In this example, the question is at which biaxial strain in the (11-20) plane the strain normal to the plane of In2O3 (P3_121) reaches −0.526 %, within 0.090 %. To answer it, we run calculations with PBEsol in VASP 6.6.1. For this question, the allowed settings are -1, -0.5, +0.5 and +1 %. A run at any other setting is not possible.

At +1 %, the first run comes out at −0.937 %.

So far the value is too low. Since a crystal that is stretched in a plane usually gets thinner across it, the next setting should lie on the side this points to, so we try +0.5 %. It gives −0.469 %.

We are now within the tolerance, which ends the search after two runs.

If we interpolate between the runs, the setting for exactly −0.526 % comes out at about +0.561 %.